Adjusting the strain along [11-20] under uniaxial stress to obtain a target volume per atom for SiGe (P-6m2)

The question addressed here was at which strain along [11-20] under uniaxial stress the volume per atom of SiGe (P-6m2) would equal 21.773 Å³ to within 0.020 Å³. It was answered with PET-OMat-S calculations in UPET. The grid of settings comprised -1.6, -0.8, 0, +0.8 and +1.6 % only.

Starting at 0 %, we obtained 21.997 Å³.

The value obtained so far was too high. Since stretching a crystal usually gives it more volume, the next run used −0.8 %, which gave 21.882 Å³.

According to a linear estimate based on the last two runs, the target lay at about −1.56 %. The next run was therefore made at −1.6 %, giving 21.770 Å³.

This was within the tolerance, and the search ended.